Screening crystals that contain copper for a target bulk modulus

To find which of 12 crystals that contain copper reaches a bulk modulus of 200.82 GPa (within 7.00 GPa), candidates were run one by one with PBE in GPAW. The table below lists the formation energy of each candidate, taken from earlier calculations.

```
candidate   structure  formation energy (eV/atom)
Cu3AgSO           R3m                     -0.2244
CuRh3      Cu3Au type                      0.1009
NaCuI2         P4/mmm                     -0.6238
Cu2GeO2          C2/c                     -0.6661
YZn2Cu        Heusler                     -0.2286
NaCuBr2        P4/mmm                     -0.8500
CuMo           P4/mmm                      0.2358
CuPbPF         P4/mmm                     -0.5851
NaCuF2         P4/mmm                     -1.7209
NaCuCl2        P4/mmm                     -1.0080
CoCu           P4/mmm                      0.1764
GaCuAsCl           Cc                     -0.3081
```

Among crystals that contain copper, a higher formation energy has mostly gone with a higher bulk modulus in earlier results, and the search uses this as a guide.

A first calculation for NaCuI2 returns 25.89 GPa. With the result too low, the search moves to CuMo, whose formation energy is 0.2358 eV/atom, a higher value. It yields 196.65 GPa. That matches the target of 200.82 GPa, and the search ends after two runs.